A search among antimony-doped crystals for a chosen substitution energy

Using PBEsol in Quantum ESPRESSO 7.5, we calculate the substitution energy of 10 antimony-doped crystals one by one until a value of 1.1 eV, within 0.1 eV, is found. Earlier calculations provide the distance to the site's neighbours of every candidate. These values are collected in the following table.

| candidate | crystal structure | defect | mean distance to neighbours (Å) |
|---|---|---|---|
| CdCu2SnSe4 | I-42m | Sb-doped, cell of 32 atoms | 2.67 |
| Cd2TeSe | P3m1 | Sb-doped, cell of 36 atoms | 2.73 |
| Al3CuAs2Se2 | P-4m2 | Sb-doped, cell of 32 atoms | 2.59 |
| FeCo2Si | Heusler | Sb-doped, cell of 32 atoms | 2.52 |
| GeSn | zinc blende | Sb-doped, cell of 32 atoms | 2.70 |
| SrAl2InAs | P3m1 | Sb-doped, cell of 30 atoms | 2.83 |
| Hg2TeS | R3m | Sb-doped, cell of 28 atoms | 2.71 |
| RbKSe3 | P1 | Sb-doped, cell of 30 atoms | 2.56 |
| MgZnO2 | P4/mmm | Sb-doped, cell of 32 atoms | 2.28 |
| SiGe5N8 | Pm | Sb-doped, cell of 28 atoms | 2.05 |

To guide the choice, we rely on earlier results for antimony-doped crystals: in these, a larger distance to the site's neighbours is mostly found together with a lower substitution energy. For Sb-doped GeSn, the first candidate, the calculation yields 0.6 eV. To raise the value, the next candidate is Sb-doped CdCu2SnSe4, with a smaller distance to the site's neighbours, namely 2.67 Å. Its result is 1.1 eV. The result agrees with the target within the tolerance, so the search ends with this crystal.